Solving for the thickness of a film with (110) faces at which ZnAu (CsCl type) reaches a target work function

The thickness of a film with (110) faces is varied for ZnAu (CsCl type). The aim is a work function of 4.76 eV, with a tolerance of 0.01 eV. GPAW 26.7.0 computes each run with WC. Before these calculations, the structures had been relaxed with PBE. The available settings are 6.7, 9, 11.2 and 13.5 Å. No others can be used.

First run: at 11.2 Å, the value is 4.95 eV. Too high. A single run cannot show the direction. The next run is at 13.5 Å. It yields 4.97 eV. This moved away from the target. We turn around and try 6.7 Å. The value is 4.77 eV. This is within the tolerance. The search ends.